This search goes through 10 crystals that contain tin to find a formation energy of −2.22 eV/atom, within 0.10 eV/atom. We calculate the formation energy with WC in SIESTA 5.4.2 for one crystal at a time. We start from the mean atomic mass of each candidate, which the table gives:

```
candidate,mean atomic mass (u)
SrSnO3 (R-3c),51
InCuSn2 (P-3m1),104
LiPdSn2 (Heusler),88
Ni2AgSn (F-43m),86
SnSbF (P-6m2),86
Si2Ge2SnC (P3m1),55
BaSrTiSnO6 (F-43m),49
Cu2AgAuPd2Sn2 (Pm),110
Mg2ZrSnO6 (P4/mmm),35
Ti4Sn2CN (P-3m1),57
```

Earlier results for crystals that contain tin guide the search. In these crystals, the formation energy is mostly higher when the mean atomic mass is higher. We begin with Ti4Sn2CN and obtain −1.08 eV/atom. A lower mean atomic mass should bring the value down, so we try Mg2ZrSnO6 (35 u) and find −2.18 eV/atom. The crystal thus fulfils the condition, and the search ends after two runs.